We want the biaxial strain in the (001) plane that brings the phonon-limited hole mobility at 300 K of ZnSe (zinc blende) to 90.00 cm²/(V s), with a tolerance of 3.00 cm²/(V s). To find it, we run calculations with PBEsol in Quantum ESPRESSO 7.5 at several settings. For the mobility, the bands were fitted to HSE06 in VASP, and the electron–phonon couplings come from a GGA in Quantum ESPRESSO. For this exercise, a calculation can be done at -2.4, -1.6, -0.8 and 0 %, but not in between or beyond these values.

Our first try is at 0 %, and it comes out at 77.01 cm²/(V s).
We began at one end of the range and got a value below the target. The search can only continue in one direction now. Trying -1.6 % gives 101.02 cm²/(V s).
A straight line through the last two runs reaches the target at about -0.87 %. The nearest available setting is -0.8 %, and it gives 83.53 cm²/(V s).
The target of 90.00 cm²/(V s) lies between the results for -1.6 % and -0.8 %, which are neighbours among the available settings, but neither result is within the tolerance. The closest is -0.8 %, with 83.53 cm²/(V s). A straight line between the two results would reach the target at about -1.10 %.